The aim of this part was to find the biaxial strain in the (110) plane at which the maximum zone-centre phonon frequency without LO shift of AlAs (zinc blende) reached 340.40 cm⁻¹, within 0.60 cm⁻¹. To answer this, calculations were run with PBE in VASP. Calculations could be done only for the settings -0.75, 0, +0.75 and +1.5 %, and no values between or beyond these were available.

The search began at 0 %, with a result of 345.96 cm⁻¹. The value was above the target. Since one run could not show the direction, a second run was made at +0.75 %, which gave 343.13 cm⁻¹. From a straight line through the two most recent runs, the target lay at about +1.47 %. The next run was made at +1.5 %, the nearest available setting, and gave 340.30 cm⁻¹. This was close enough to 340.40 cm⁻¹: +1.5 % gave 340.30 cm⁻¹, and the search was finished after three runs.